We wanted to find the share of Zr replaced by Hf at which Zr3TiO8 (I-42m) had a volume per atom of 10.747 Å³, give or take 0.008 Å³. For that we ran PBEsol in Quantum ESPRESSO. Only the settings 0, 33.3, 66.7 and 100 % are admissible for the calculations.

Our first try was at 66.7 %, which came out at 10.803 Å³.

That was too high, and from one run we could not tell which way to move, so we ran a second one at 100 %. It gave 10.750 Å³.

This result was close enough to the target of 10.747 Å³, and the search ended after two runs.